Which of these 10 crystals that contain tantalum has a Debye temperature of 395.8 K, within 10.0 K? I answered this with PBEsol calculations in the unnamed plane-wave code, one candidate after another.

The mean atomic mass is already known for every candidate and is listed below.

```json
[
  {"candidate": "Ta3NbC4 (I4/mmm)", "mean atomic mass (u)": 85.47},
  {"candidate": "ZrTaAl2 (P4/mmm)", "mean atomic mass (u)": 81.53},
  {"candidate": "TaNb2W5 (I4/mmm)", "mean atomic mass (u)": 160.75},
  {"candidate": "Ti2TaW (F-43m)", "mean atomic mass (u)": 115.13},
  {"candidate": "Ta5RuW4 (P4/mmm)", "mean atomic mass (u)": 174.12},
  {"candidate": "LaTaO4 (P2/c)", "mean atomic mass (u)": 63.98},
  {"candidate": "TaMo2N3 (P-62m)", "mean atomic mass (u)": 69.15},
  {"candidate": "Ta2W3C5 (P-6m2)", "mean atomic mass (u)": 97.35},
  {"candidate": "Ta2CS (R-3m)", "mean atomic mass (u)": 101.49},
  {"candidate": "HfTa2NbC4 (C2/m)", "mean atomic mass (u)": 85.17}
]
```

The choice is guided by earlier results for crystals that contain tantalum, where a higher mean atomic mass has mostly come with a lower Debye temperature. Starting with HfTa2NbC4, I obtain a Debye temperature of 614.8 K. That is too high, so I take a crystal with a higher mean atomic mass: TaNb2W5, with 160.75 u. It gives 344.0 K. To bring the value up I go to a lower mean atomic mass: Ti2TaW at 115.13 u gives 272.8 K. The rule of thumb fails for Ti2TaW: the result moved away from the target. Clearly the mean atomic mass is not all that matters. I keep searching. To bring the value up I go to a lower mean atomic mass: Ta3NbC4 at 85.47 u gives 631.8 K. Drawing a straight line through the two most recent results, the target corresponds to a mean atomic mass of roughly 104.97 u. Of the candidates left, Ta2CS (101.49 u) is nearest, and its result is 403.1 K. That matches the target of 395.8 K, so the search ends here after five runs.